My question here is simple: what pressure brings the mean nearest-neighbour distance of SiO2 (rutile) to 1.774 Å, give or take 0.001 Å? To find out, I ran PBE calculations in SIESTA 5.4.2. Only the following settings could be computed: 0, 2.5, 5 and 7.5 GPa.

At 0 GPa, the result is 1.781 Å. So far the value was too high. It is well established that pressure usually brings the atoms closer together, so the next setting to try was 2.5 GPa, and it gave 1.778 Å. Drawing a straight line through the last two results, I expect the target near 5.8 GPa. I ran the closest available setting, 5 GPa, and got 1.775 Å. This is within the tolerance, so the search is over.